Using PBE+D3(BJ) in VASP 6.6.1, we calculate the effective hole mass of 14 crystals of four elements one at a time until one comes to 1.036 mₑ, within 0.040 mₑ. We take the structures as relaxed with PBEsol, a separate method from the one behind the tabulated values. From earlier calculations, the candidates have these values of minimum direct gap:

```
candidate   structure  minimum direct gap (eV)
MgAg2SiS4         I-4                     2.01
Al2GaSb2As       Imm2                     0.60
CsRbPb2Cl6     P4/mmm                     1.95
SiGe2SnO8        Imm2                     1.77
Cd3HgSe2S2       Pmm2                     0.36
Al2GaAsP2          Cm                     1.55
MgZn3TeS3        P3m1                     0.41
MgCd2HgTe4         Cm                     0.75
LiAgCS3            Cc                     1.55
ZnCdTeSe         Pmm2                     0.67
LaAl2BiO6      P4/nbm                     3.23
LaLuAl2O6      P4/nbm                     3.55
Al2GaSb2As         Cm                     0.36
RbGeI2Br           Cm                     0.76
```

The choice is guided by what earlier results show for crystals of four elements, namely that a larger minimum direct gap mostly comes with a larger effective hole mass. Our first choice is CsRbPb2Cl6. Its effective hole mass is 0.184 mₑ. Since this falls short, we choose a candidate with a larger minimum direct gap, namely LaLuAl2O6 (3.55 eV). Its result is 1.099 mₑ. From a straight line through the last two results, the target should lie at a minimum direct gap of about 3.44 eV. Among the remaining crystals, LaAl2BiO6 is closest with 3.23 eV. Its result is 1.032 mₑ. This result is within the tolerance of the target value, so the search stops, having needed three runs.